For 8 crystals of space group I4_1md that contain oxygen, the band gap is calculated with SCAN in VASP, candidate by candidate, until one reaches 3.66 eV within 0.10 eV. These calculations start from structures relaxed with another method, PBEsol. The table below gives the known mean atomic mass for every candidate.

```
candidate  mean atomic mass (u)
HfTiO4                       48
ZrRuO4                       43
NbNO                         41
ScTaO4                       48
SiGeO4                       27
ZrTaO4                       56
TaVO4                        49
V2TeO2                       52
```

Among crystals of space group I4_1md that contain oxygen, a higher mean atomic mass mostly goes with a smaller band gap, according to earlier results. This guides the choice of candidates. The first run, for HfTiO4, yields a band gap of 2.75 eV. Since the value is below the target, a crystal with a lower mean atomic mass is chosen next. This is ZrRuO4, at 43 u, and it gives 0.00 eV. Against expectation, ZrRuO4 moves the result away from the target. Since mean atomic mass does not account for everything, the search proceeds. With the value too low, SiGeO4 follows, with a lower mean atomic mass of 27 u. It yields 3.70 eV. That is within the tolerance, which ends the search with this crystal.